We look for a crystal among 8 crystals that contain zinc whose formation energy is -2.2830 eV/atom, within 0.0800 eV/atom. The formation energy is calculated with PBE, using Quantum ESPRESSO, for one candidate after the other.

The volume per atom of each candidate is known from earlier calculations and is listed below.

| candidate | structure | volume per atom (Å³) |
|---|---|---|
| Zn4CdO5 | R3m | 13.139 |
| MnZn3 | R-3m | 14.217 |
| Zn3Cu2O5 | R3m | 12.110 |
| MgZn2O3 | Cmc2_1 | 12.276 |
| ZnF2 | rutile | 12.177 |
| Zn5Cd3O8 | Pm | 13.894 |
| ScZnGaO4 | Imma | 11.495 |
| ZnIn2Te4 | I-4 | 34.973 |

For crystals that contain zinc, a larger volume per atom has mostly gone together with a higher formation energy in earlier results, and this helps us decide which candidate to try.

A first calculation for Zn4CdO5 gives -1.2964 eV/atom. The value lies above the target. We therefore choose a crystal with a smaller volume per atom, namely ScZnGaO4 (11.495 Å³), which gives -2.2998 eV/atom. This result meets the tolerance, so this crystal is the one we wanted.